A wanted density for SnSe (rock salt) by adjusting the biaxial strain in the (110) plane

The question is which biaxial strain in the (110) plane gives SnSe (rock salt) a density of 5.956 g/cm³, with a tolerance of 0.020 g/cm³. rSCAN calculations in VASP settle it. Only the settings -2.4, -1.2, 0, +1.2 and +2.4 % are available for calculation, and no values in between can be run.

The search begins at +2.4 %, with a result of 5.870 g/cm³. It is known that stretching a crystal usually lowers its density. Because the current value is too low, the next run used +1.2 % and obtained 5.961 g/cm³. This is within the tolerance. The search is complete after two runs.